This study identifies, by calculation, the pressure required for the extinction coefficient at 193 nm of ZrHf2N2 (R3m) to equal 1.713 within 0.009. All runs use r2SCAN as implemented in VASP. Runs are available exclusively at 0, 2.5, 5 and 10 GPa, and no intermediate settings were examined.

A first run is performed at 0 GPa and gives 1.749. With the extreme setting yielding an excessive value in the first run, the remaining candidates all lie on a single side. The subsequent calculation at 5 GPa returns 1.679. A straight line through the last two runs reaches the target at approximately 2.6 GPa. The nearest available setting, 2.5 GPa, gives 1.719. The result agrees with 1.713 to within the tolerance, so the search ends here, after three runs in total.

All calculations are summarised in the following table, in chronological order.

```
pressure (GPa)  extinction coefficient at 193 nm
0                                          1.749
5                                          1.679
2.5                                        1.719
```